We search 14 molybdenum-doped crystals for one with a maximum gap near the Fermi level of 1.3 eV within 0.1 eV, calculating maximum gap near the Fermi level with r2SCAN+rVV10 in the unnamed plane-wave code for one candidate at a time.

The change in volume per atom of the candidates, known from previous calculations, is listed below.

```
candidate,crystal structure,defect,change in volume (%)
KLi4NbO5,P-1,"Mo-doped, cell of 44 atoms",-0.218
In2O3,R-3c,"Mo-doped, cell of 40 atoms",-0.312
InSe,P6_3/mmc,"Mo-doped, cell of 32 atoms",-4.162
Sb2S3,Pnma,"Mo-doped, cell of 40 atoms",-0.880
LaAlO3,R-3c,"Mo-doped, cell of 40 atoms",3.028
Cu2O,Pn-3m,"Mo-doped, cell of 48 atoms",1.300
CdSe,wurtzite,"Mo-doped, cell of 36 atoms",-0.506
GeBi2Te4,R-3m,"Mo-doped, cell of 28 atoms",-1.533
ZnO,wurtzite,"Mo-doped, cell of 36 atoms",2.380
CdSiP2,I-42d,"Mo-doped, cell of 40 atoms",-0.901
Cu2ZnSnSe4,I-4,"Mo-doped, cell of 32 atoms",-1.240
ZnS,zinc blende,"Mo-doped, cell of 32 atoms",0.497
WS2,R3m,"Mo-doped, cell of 48 atoms",-0.013
Al2GaInO6,R3,"Mo-doped, cell of 40 atoms",2.857
```

Candidates are ordered using a trend found earlier for molybdenum-doped crystals, in which a larger change in volume per atom mostly goes with a larger maximum gap near the Fermi level.

The first candidate, Mo-doped InSe, gives a maximum gap near the Fermi level of 0.2 eV.

The last value lies below the target. Moving to a larger change in volume per atom, Mo-doped Cu2ZnSnSe4 (-1.240 %) is calculated, and 0.3 eV is obtained.

The value falls short of the target. Mo-doped Cu2O, whose change in volume per atom is larger at 1.300 %, is calculated next. It gives 0.3 eV.

The result is too low. Next is a crystal with a larger change in volume per atom: Mo-doped LaAlO3, with 3.028 %. It gives 2.4 eV.

From a linear fit to the last two results, the target corresponds to a change in volume per atom near 2.123 %. Mo-doped ZnO, at 2.380 %, is calculated next: 1.3 eV.

This crystal meets the criterion. The search ends after five runs.